It was to be determined at which pressure the volume per atom of W6Mo (C2/m) comes to 15.675 Å³ within 0.040 Å³. Calculations were performed with UPET at the PET-MAD-S 1.6 level. No runs can be carried out except at 0, 3, 6 and 12 GPa.

The starting point was 0 GPa, for which 15.906 Å³ was found.

A value that is too high has been obtained up to this point. Since pressure lowers the volume per atom, the setting 3 GPa is selected next, and the result is 15.702 Å³.

This lies within the tolerance, and the search is ended.